Search over share of Si replaced by Ge for a chosen lattice parameter a of Si5SnN8 (Pm)

Calculations with LDA in CP2K were used to find at which share of Si replaced by Ge the lattice parameter a of Si5SnN8 (Pm) came to 7.91 Å, within 0.02 Å. At no setting other than 0, 40, 60, 80 and 100 % was a run possible.

The search began at 0 %, where the calculation gave 7.66 Å. The first run, at an extreme setting, had fallen short of the target. With only one direction open, 40 % came next. Its result was 7.78 Å. A linear estimate from the last two runs gave about 83 %, and the calculation was therefore made at 80 %, the nearest setting, yielding 7.92 Å. The target of 7.91 Å was thereby met within the tolerance, and the search ended after three runs.